A crystal with the target volume per atom among crystals that contain scandium

Among 12 crystals that contain scandium, I searched for one with a volume per atom of 12.77 Å³, to within 0.70 Å³, calculating candidates one by one with MS2 in VASP 6.6.1. I already have the mean atomic mass for all candidates, as follows.

```
candidate  structure  mean atomic mass (u)
ScInN2          P3m1                 46.95
Sc2AlGaO6         R3                 28.26
ScAl2N3         P3m1                 23.49
ScGeSbTe4       Cccm                107.11
ScNbPb2O6       Pmm2                 64.83
LaScO3          R-3c                 46.37
ScCl3      ReO3 type                 37.83
ScInN2          Pmmn                 46.95
ScInN2           R3m                 46.95
ScGeSbTe4      I-4m2                107.11
ScHf            Cmmm                111.72
ScTaSn2O6     P4/mmm                 55.93
```

The choice is guided by earlier results for crystals that contain scandium, where a higher mean atomic mass has mostly come with a larger volume per atom.

I start with ScHf, which gives 22.68 Å³. Too high, so I move to a lower mean atomic mass and pick ScNbPb2O6 (64.83 u). The result is 13.85 Å³. Going by a straight line through the last two results, the target lies near a mean atomic mass of 59.09 u. The closest remaining candidate is ScTaSn2O6, at 55.93 u, which gives 13.21 Å³. This is the crystal I was looking for.